# Finding a target density among crystals that contain cobalt

Which of these 13 crystals that contain cobalt reaches a density of 9.667 g/cm³ within 0.300 g/cm³? Running them in turn with PBE+rVV10L in VASP.

Candidates and their mean atomic mass, known in advance:

\begin{tabular}{lrr}
\hline
candidate & structure & mean atomic mass (u) \\
\hline
CoIrSi2 & Pmn2\_1 & 76.8 \\
MnCo & P4/mmm & 56.9 \\
TiCoNiRu & F-43m & 66.6 \\
TaCoNiRu & F-43m & 99.9 \\
CoRu3 & Imm2 & 90.5 \\
Li2MnCoP2 & P-4m2 & 31.6 \\
Ta2Co3Ru3 & Pmmm & 105.2 \\
Al3CoNi2 & P4/mmm & 42.9 \\
CoSi2 & fluorite & 38.4 \\
CoSi & Pnma & 43.5 \\
CoBiO3 & P4mm & 63.2 \\
Mn2FeCo & P4/mmm & 56.2 \\
CoSbO3 & P4mm & 45.7 \\
\hline
\end{tabular}

Among crystals that contain cobalt, earlier results link a higher mean atomic mass to a higher density in most cases. The choice follows this.

First calculation, TiCoNiRu: 8.627 g/cm³.

This is below the target, so a crystal with a higher mean atomic mass is next: CoIrSi2, with 76.8 u. It gives 9.819 g/cm³.

This is the one. We stop here.